The task is to pick, from 10 films with (110) faces, a crystal whose electron affinity is 3.1 eV, give or take 0.1 eV. Each candidate is calculated in turn with PBEsol, using CP2K. Before these calculations, the crystal structures had been relaxed with PBE.

The following table gives one value per candidate: its band gap, as found in earlier calculations.

| candidate | crystal structure | film | band gap (eV) |
|---|---|---|---|
| LiInTe2(110) | I-42d | 9.2 Å | 1.6 |
| MgZnCd2S2O2(110) | Amm2 | 8.7 Å | 1.2 |
| CsH(110) | CsCl type | 5.4 Å | 2.2 |
| AgIO4(110) | I-42m | 7.4 Å | 0.6 |
| BN(110) | zinc blende | 12.8 Å | 2.4 |
| AgBiO2(110) | Pmc2_1 | 10.6 Å | 1.5 |
| In2AsP(110) | I-42d | 4.3 Å | 1.7 |
| InAlN2(110) | I-42d | 5.0 Å | 0.6 |
| SiO2(110) | C222_1 | 4.4 Å | 5.3 |
| InP(110) | zinc blende | 12.6 Å | 1.0 |

Let us use what is already known about films with (110) faces. For these crystals, earlier results show that a larger band gap mostly comes with a smaller electron affinity, and this helps us decide which candidate to try.

1. We begin the search with BN(110). The result is 4.3 eV.
2. The result is above the target. Moving to a larger band gap leads to SiO2(110), whose band gap is 5.3 eV. The calculation gives 3.1 eV.

Because this result is within the tolerance, this crystal is the one we were looking for.